Here the goal is a volume per atom of 10.233 Å³ for ZrTi2MoN4 (R3m), to within 0.009 Å³, by adjusting the pressure. I did the calculations with CHGNet 0.3.0 in the chgnet package. My runs are limited to 0, 1.5, 3 and 4.5 GPa, with nothing in between.

I started at 3 GPa and got 10.299 Å³. The current value is too high. I went to 4.5 GPa because pressure lowers the volume per atom, and that run returned 10.239 Å³. That meets the target within the tolerance, after two runs.